The question is which share of Co replaced by Pt brings the lattice parameter c of Ti3Co3Si2Ge (P-62m) to 3.7373 Å, within 0.0030 Å. It is answered with PBEsol in GPAW. The data set covers 0, 33.3, 66.7 and 100 % and no other settings.

Run 1 is at 100 %. The result is 3.7893 Å.

The first run used a setting at one end of the range. Its result was too high. Only settings on one side are left. The next run uses 33.3 % and gives 3.7746 Å.

The last step went the right way but not far enough. The next run is at 0 %, further on. It gives 3.7378 Å.

This matches the target of 3.7373 Å within the tolerance. The search stops after three runs.